Which of these 12 crystals that contain magnesium has a band gap of 2.095 eV, to within 0.080 eV? To find out, we calculate the band gap for one candidate at a time, using rVV10 in VASP.

Here are the candidates together with their volumes per atom, taken from earlier calculations.

| candidate | structure | volume per atom (Å³) |
|---|---|---|
| MgSnO3 | I4/mcm | 12.35 |
| Mg3Sb2P4 | P-43m | 26.41 |
| MgZn3O4 | R-3m | 10.16 |
| MgAl2Se4 | R-3m | 24.88 |
| Mg3Sb2As4 | P-43m | 29.35 |
| MgGe2SnO4 | P4mm | 16.08 |
| MgH2O2 | P-3m1 | 8.11 |
| Mg2FeBr5Cl | P3m1 | 25.52 |
| Mg2AsPSe6 | R3 | 25.09 |
| MgSc2Se4 | R-3m | 28.07 |
| MgBeC4 | Cmmm | 11.55 |
| LuMg6Sc | P-6m2 | 23.31 |

When we choose among the candidates, a pattern from earlier results helps. In crystals that contain magnesium, those with a larger volume per atom mostly have a smaller band gap.

Our first choice is Mg2FeBr5Cl, and the calculation gives 0.000 eV. Since the value is too low, a crystal with a smaller volume per atom is chosen next. This is MgBeC4, with 11.55 Å³, and it gives 2.102 eV. Because this result is within the tolerance, this crystal is the one we were looking for.